**Setting biaxial strain in the (0001) plane to obtain a target mean nearest-neighbour distance for Zr2Hf2C3N (R-3m)**

For Zr2Hf2C3N (R-3m), the biaxial strain in the (0001) plane was sought at which the mean nearest-neighbour distance equalled 2.315 Å to within 0.002 Å. The runs used PBEsol in VASP 6.6.1. The workflow allowed runs at -2.4, -1.2, 0, +1.2 and +2.4 % and at no other settings.

The search began at −2.4 %, which gave 2.267 Å. At this point the result was too low. It is known that stretching a crystal usually moves its atoms apart. The search therefore moved to 0 %, which gave 2.290 Å. From the last two runs, a linear estimate placed the target near +2.6 %. The nearest available setting, +2.4 %, gave 2.316 Å. With the result within the tolerance around the target of 2.315 Å, the search was complete after three runs.